At which strain along [0001] under uniaxial stress does the uniaxial stress of YSc4N5 (R-3m) come to 2.2 GPa, within 0.4 GPa? I settle this with MACE-MPA-0+D3(BJ) calculations in MACE 0.3.16. The set of settings I can compute is fixed to -1, -0.5, +0.5 and +1 %, and no other setting can be checked.

I start at +1 %. The result is 4.0 GPa. So far the value is too high. It is known that more stretching needs more tensile stress. I therefore choose +0.5 % as the next setting and obtain 2.0 GPa. That meets the target of 2.2 GPa within the tolerance, and the search ends after two runs.